At which pressure does the lattice parameter c of HgPbTe2 (R-3m) reach 21.12 Å, within 0.03 Å? Calculations with PET-OMat-S in UPET are used to find it. Calculations are limited to 0, 1, 2 and 4 GPa.

The search begins at 2 GPa, which gives 21.39 Å. Value too high. The correction follows from the fact that pressure usually shortens the lattice parameters, so 4 GPa is run next and gives 21.10 Å. That meets the target of 21.12 Å. Search complete. By interpolation, the setting for exactly 21.12 Å is about 3.86 GPa.